Screening crystals of space group P-4m2 for a given band gap

Using FLEUR with WC, we calculate the band gap of one candidate at a time until one of the 10 crystals of space group P-4m2 comes within 0.050 eV of 0.941 eV. The crystal structures were relaxed beforehand with a different method, r2SCAN.

The table below lists the mean atomic mass of each candidate, which is already known.

| candidate | mean atomic mass (u) |
|---|---|
| MgZn3O4 | 35.56 |
| Fe3Co3Pt2 | 91.81 |
| MgHg3O4 | 86.26 |
| MgCd3O4 | 53.19 |
| InBN2 | 38.41 |
| TaNbCo3Ru3 | 94.23 |
| LuNbO4 | 55.31 |
| Cu2NF | 40.02 |
| Ga2BiSb | 117.55 |
| Ga2AsP | 61.34 |

Among crystals of space group P-4m2, a higher mean atomic mass has mostly gone with a smaller band gap in earlier results. This tells us where to look first. We begin with LuNbO4, which gives 1.407 eV. Since we are above the target, we move to a higher mean atomic mass. The candidate is MgHg3O4 (86.26 u), and it gives 0.000 eV. The linear estimate gives a mean atomic mass of about 65.56 u. The nearest candidate left is Ga2AsP, whose mean atomic mass is 61.34 u, and its result is 0.961 eV. So this crystal fits the target within the tolerance, and we stop here.